Question: which of 15 crystals of two elements has a mean nearest-neighbour distance of 2.721 Å, within 0.030 Å? The mean nearest-neighbour distance is calculated one candidate at a time with PBEsol in VASP.

Candidates with their known mean atomic mass:

```
candidate   structure  mean atomic mass (u)
SiSn             Fmmm                    73
Si3C            P-3m1                    24
FeSi        CsCl type                    42
In5Ag          P4/mmm                   114
RuBi2            Pnnm                   173
NiB         NiAs type                    35
GaP          wurtzite                    50
V3Cu            Pm-3n                    54
Ti3Ag      Cu3Au type                    63
Ir3Se8            R-3                   110
Os3Ge        P6_3/mmc                   161
Ag4Au            Ccce                   126
Ag2O        CdI2 type                    77
PbO         rock salt                   112
TiAl             P2/m                    37
```

The choice of candidates follows a trend seen earlier for crystals of two elements. Those with a higher mean atomic mass mostly have a larger mean nearest-neighbour distance. Ag2O is calculated first and gives 2.294 Å. Below target. Next is Os3Ge, with a higher mean atomic mass of 161 u: 2.642 Å. Too low. RuBi2, whose mean atomic mass is 173 u, is higher in mean atomic mass and gives 2.701 Å. This crystal is the one that was looked for, and the search ends.